Target: a bulk modulus of 79.8 GPa, within 6.0 GPa, among 15 crystals that contain carbon. Candidates are run one by one with PBE in VASP.

Earlier calculations give the following formation energy for the candidates.

\begin{tabular}{lrr}
\hline
candidate & structure & formation energy (eV/atom) \\
\hline
SiGe2C3 & Cm & 0.436 \\
GaFe3C & Pm-3m & -0.087 \\
HfTaNbC3 & I4mm & -0.765 \\
TaNbC & P-3m1 & -0.600 \\
Sn5C3 & P-43m & 0.951 \\
Ta4SiC3 & Pm-3m & -0.124 \\
Nb4C3N & Pm-3m & -0.728 \\
Si5SnC6 & P3m1 & 0.003 \\
Si5C7 & P1 & 0.703 \\
Mn6Ga2CN & P4/mmm & -0.242 \\
HfC & zinc blende & -0.369 \\
Ti4CN3 & Pm-3m & -1.553 \\
Ta2Nb2CN3 & P4/mmm & -0.871 \\
Si5SnC6 & P31m & -0.064 \\
GeSiC2 & I-42d & 0.050 \\
\hline
\end{tabular}

Among crystals that contain carbon, a higher formation energy has mostly gone with a lower bulk modulus in earlier results, and the choice follows this. For Ti4CN3, the first candidate, the result is 271.6 GPa. Too high. Next comes SiGe2C3, with a higher formation energy of 0.436 eV/atom, giving 166.3 GPa. Too high, so next is Sn5C3, with its higher formation energy (0.951 eV/atom). It comes out at 79.1 GPa. That matches the target of 79.8 GPa, so this is the crystal sought. The search ends after three runs.